For NaLiAu2Ge2 (Imm2), the biaxial strain in the (100) plane was varied to bring the volume per atom to 19.02 Å³, within 0.02 Å³. Each run was a PBEsol calculation in VASP 6.6.1. Calculations could be done only for the settings 0, +0.8, +1.6 and +2.4 %, and no values between or beyond these were available.

A first run was made at 0 %. It gave 18.75 Å³.

At this point the value was too low. From physics, stretching a crystal usually gives it more volume. Following this, +1.6 % was run next and gave 19.02 Å³.

This met the target of 19.02 Å³ within the tolerance, so the search was complete.